Search among crystals that contain aluminium for a target minimum direct gap

Task: find which of 13 crystals that contain aluminium has a minimum direct gap of 5.099 eV, within 0.200 eV. The minimum direct gap is calculated for one candidate at a time with mBJ in VASP. All structures were first relaxed with r2SCAN and then used as input. Values of mean atomic mass, available for all candidates, are given in the following table.

```
candidate,mean atomic mass (u)
AlCuF4 (P-43m),27.75
Al2GaSb2As (Imm2),73.69
Al2SiO5 (Cmcm),20.26
LaTa2AlS8 (C2),65.36
YSc3AlN5 (Imm2),32.08
Al5B2N7 (R3m),18.18
Al4As3P (I-42m),45.46
Al2InBN4 (P3m1),29.45
La2YAlO6 (C2/m),48.97
AlGaO3 (R3m),28.94
SrTiAl2O6 (R32),28.54
Sc2AlGaO6 (Cm),28.26
Al3Ga3SbAs5 (Cm),65.54
```

Among crystals that contain aluminium, a higher mean atomic mass has mostly gone with a smaller minimum direct gap in earlier results, and the search uses this to choose the next candidate. The search begins with La2YAlO6, for which the result is 4.186 eV. The result is too low. Al4As3P, with a lower mean atomic mass (45.46 u), follows and gives 2.212 eV. Al4As3P deviates from the expected trend: its value moved away from the target. Mean atomic mass alone does not determine the outcome. Continuing. Since the result is below target, Al5B2N7 is chosen for its lower mean atomic mass of 18.18 u. It gives 5.269 eV. This crystal meets the target, and no further candidates need to be checked.